The target is a volume per atom of 34.598 Å³ for Sn (diamond), with a tolerance of 0.030 Å³. The setting varied is biaxial strain in the (001) plane, and each point is calculated with GFN1-xTB in tblite. Calculations are available only at -1.5, -0.75, 0, +0.75 and +1.5 %.

We start at 0 % and obtain 34.431 Å³. The current value is too low. It is known that stretching a crystal usually gives it more volume. Accordingly, +1.5 % comes next and yields 34.755 Å³.

A straight line through the two latest results crosses the target at roughly +0.77 %. With +0.75 % as the nearest available setting, the run gives 34.595 Å³. With the result this close to 34.598 Å³, within the tolerance, no further runs are needed. The search took three runs.